## Finding the pressure that gives Fe2Ni3Pt3 (Cmmm) a chosen maximum atomic spin moment

I want to find the pressure at which Fe2Ni3Pt3 (Cmmm) has a maximum atomic spin moment of 3.050 μB, within 0.006 μB. For this I use PBE in VASP 6.6.1. Keep in mind that the only settings I am able to compute are 0, 5, 10, 15 and 20 GPa.

I begin at 0 GPa, which gives 3.110 μB. My first run used a setting at one end of the range, and the value came out too high. That leaves settings on one side only, so I try 10 GPa next, which gives 3.048 μB. This is near enough to 3.050 μB, and the search is finished.